Picking one of the crystals that contain sulfur by its minimum direct gap

The task was to find a crystal with a minimum direct gap of 0.53 eV, within 0.06 eV, among 10 crystals that contain sulfur. Calculations used PBE+D3 in CP2K, one crystal after another. We did not relax the structures here. That had been done earlier with PBE+D3(BJ). The mean atomic mass did not need calculating. It was known for all candidates, as follows.

| candidate | mean atomic mass (u) |
|---|---|
| SbSBr (Pnma) | 77.91 |
| Bi2Sb2Te2Se3S (Pm) | 118.57 |
| Sn4SeS7 (Cm) | 64.85 |
| As2Se3S11 (P-1) | 46.21 |
| Au2SO4 (Fddd) | 70.00 |
| SnSeS (Cm) | 76.58 |
| Al2SeS (P-6m2) | 41.25 |
| In6Se5S (Cm) | 92.99 |
| Sn4Se5S3 (Cm) | 80.49 |
| Bi2Sb2Te5S (Pm) | 133.15 |

The choice followed earlier results for crystals that contain sulfur. In these, the minimum direct gap was mostly smaller where the mean atomic mass was higher.

1. SbSBr was calculated first. The minimum direct gap was 1.76 eV.
2. This was too high. We picked Bi2Sb2Te5S, with a higher mean atomic mass of 133.15 u. The result was 0.37 eV.
3. A linear estimate placed the target at a mean atomic mass of about 126.79 u. Among the remaining crystals, Bi2Sb2Te2Se3S was closest at 118.57 u. It came out at 0.53 eV.

This was the crystal we were looking for. The search stopped.